### Looking through crystals of space group Pmn2_1 that contain sulfur for a crystal of the right density

Here the search is over 16 crystals of space group Pmn2_1 that contain sulfur for a density of 6.666 g/cm³, allowing 0.200 g/cm³. The calculations are done one at a time with PBE+D3(BJ) in VASP.

Each candidate's mean atomic mass is known beforehand and shown below.

| candidate | mean atomic mass (u) |
|---|---|
| Nb2TeS3 | 68.3 |
| VReTeS3 | 76.8 |
| W2Se3S | 106.1 |
| Sb2TeSI2 | 109.5 |
| TaIrS4 | 83.6 |
| In4Se3S | 91.0 |
| Zn2SeS | 60.4 |
| W2TeS3 | 98.6 |
| BiSbS2I2 | 108.1 |
| WS2 | 82.7 |
| Sb2S2IBr | 85.7 |
| Sn2SeS3 | 68.8 |
| VWTeS3 | 76.4 |
| BiSbS2Br2 | 92.4 |
| SbAsS3 | 58.6 |
| Sb4Se5S | 91.4 |

To choose the next candidate, it helps that for crystals of space group Pmn2_1 that contain sulfur a higher mean atomic mass has mostly gone with a higher density in earlier results.

The first candidate is W2TeS3, with a density of 8.537 g/cm³.

Since the result is too high, I moved to a crystal with a lower mean atomic mass, namely VWTeS3 (76.4 u), which gives 6.788 g/cm³.

This crystal matches the target within tolerance, which ends the search.